# Searching over biaxial strain in the (0001) plane for a target density in CaCN2 (R-3m)

I looked for the biaxial strain in the (0001) plane at which CaCN2 (R-3m) has a density of 2.28 g/cm³, allowing 0.01 g/cm³ either way, and used PBEsol in Quantum ESPRESSO for every run. Runs can be done at -0.8, 0, +0.8 and +1.6 % and at no other setting.

I began with a run at 0 % and got 2.33 g/cm³. The value so far is too high. Since stretching a crystal usually lowers its density, I moved to +0.8 %, which gave 2.31 g/cm³. A linear estimate from the last two runs points to about +2.00 %. I used +1.6 %, the closest available setting, and it gave 2.28 g/cm³. Since this lies within the tolerance, no further runs were needed. The search took three runs in total.